My question here is simple: what pressure brings the minimum direct gap of Cs2CdS2O6 (R-3m) to 3.819 eV, give or take 0.020 eV? To find out, I ran PBEsol calculations in VASP. The settings available to me were limited to 0, 1.5, 3 and 6 GPa.

My first run, at 3 GPa, gives 3.657 eV. The value is below the target. With only one point I cannot yet tell the direction, so my second run is at 0 GPa, giving 3.494 eV. By a straight line through the last two points, the target should lie around 6.0 GPa. At 6 GPa, the nearest setting, the result is 3.820 eV. This falls within the tolerance, and I stopped there.